# NbMnNiIr (Pmm2): finding the strain along [100] under uniaxial stress that gives the wanted transverse strain

To find the strain along [100] under uniaxial stress at which the transverse strain of NbMnNiIr (Pmm2) comes to 0.206 %, give or take 0.020 %, I did a series of PBEsol runs in VASP 6.6.1. I have -1, -0.5, +0.5 and +1 % to choose from when setting up runs, and nothing in between.

I began with +0.5 % and got -0.114 %.

The result so far is too low. Since a crystal that is stretched in one direction usually shrinks across it, I moved to -0.5 %, which gives 0.112 %.

The linear estimate from the last two points is about -0.92 %. I ran the closest available setting, -1 %, and got 0.213 %.

That is within the tolerance, so the search ends here.